The search here runs through 9 films that contain aluminium, looking for an ionisation energy of 5.5 eV within 0.1 eV. Each candidate is calculated in turn with RPBE, using Quantum ESPRESSO. The atoms sit where a prior relaxation with PBEsol placed them.

Each candidate's band gap has been calculated before, and the values are listed below.

```
candidate       crystal structure                    film  band gap (eV)
AlGa2P3(100)                I-4m2                   7.7 Å          1.334
AlGa2AsP2(010)               Imm2                   7.8 Å          1.187
Al3GaO6(0001)                   –  9 Å, Ga at the surface          3.994
Al2O3(11-20)                  R-3                   7.2 Å          3.666
AlInAsP(010)                   Cc                  12.2 Å          1.289
AlSb(11-20)              wurtzite                  13.1 Å          1.101
InAlSb2(11-20)               P3m1                  11.2 Å          0.887
AlGaPN(11-20)                P3m1                   3.5 Å          2.480
AlGaAsN(11-20)               P3m1                   7.0 Å          0.997
```

Guided by earlier results for films that contain aluminium, the search relies on the finding that those with a larger band gap mostly show a higher ionisation energy.

Starting with Al2O3(11-20), the calculation gives 7.1 eV. Above the target, then. Next in line is AlGa2AsP2(010), chosen for its smaller band gap of 1.187 eV, and it gives 5.3 eV. A linear estimate aims at a band gap of about 1.462 eV, and AlGa2P3(100), at 1.334 eV, is the nearest candidate remaining. It gives 5.5 eV. This is the crystal the search was looking for, found after three runs.